# Biaxial strain in the (001) plane and the volume per atom of Cs2AuF4 (I4/mmm)

We seek the biaxial strain in the (001) plane at which Cs2AuF4 (I4/mmm) has a volume per atom of 21.30 Å³, within 0.05 Å³. The answer comes from PBEsol calculations in VASP. The available settings are -1.2, 0, +1.2 and +2.4 %. No others can be used.

A first run at 0 % gives 21.62 Å³.

A value that is too high calls for a change of setting. Since stretching a crystal usually gives it more volume, the change went toward −1.2 %. This gave 21.31 Å³.

This is within the tolerance, and the search ends.